### Locating a crystal with a given linear thermal expansion coefficient at 300 K among crystals of space group R3m that contain nitrogen

The task is to find, among 13 crystals of space group R3m that contain nitrogen, one with a linear thermal expansion coefficient at 300 K of 6.6 ×10⁻⁶/K within 0.2 ×10⁻⁶/K. Candidates are calculated one after another using PET-OMAD-S in UPET 0.3.1. For each candidate the bulk modulus is known from earlier work, and the values are shown below.

| candidate | bulk modulus (GPa) |
|---|---|
| AlBPN | 166.1 |
| AlBSbN | 122.5 |
| InBSbN | 95.6 |
| MgGeN2 | 136.9 |
| GaInN2 | 148.3 |
| AlBAsN | 146.8 |
| YScN2 | 126.3 |
| ScInN2 | 136.4 |
| ZnGeN2 | 158.1 |
| InBAsN | 116.3 |
| InBPN | 130.8 |
| AlN | 194.7 |
| Ga2PN | 108.4 |

For crystals of space group R3m that contain nitrogen, previous calculations suggest that as the bulk modulus rises, the linear thermal expansion coefficient at 300 K tends to fall. We choose the next candidate on that basis.

First, InBPN is calculated, giving a linear thermal expansion coefficient at 300 K of 4.3 ×10⁻⁶/K. Since the value is too low, we try InBSbN, whose bulk modulus is lower at 95.6 GPa. The result is 8.0 ×10⁻⁶/K. A linear estimate from the last two results suggests a bulk modulus of about 108.9 GPa. Among those left, Ga2PN is nearest, with 108.4 GPa. Its result is 6.6 ×10⁻⁶/K. That matches the target of 6.6 ×10⁻⁶/K within the tolerance, and the search is complete after three runs.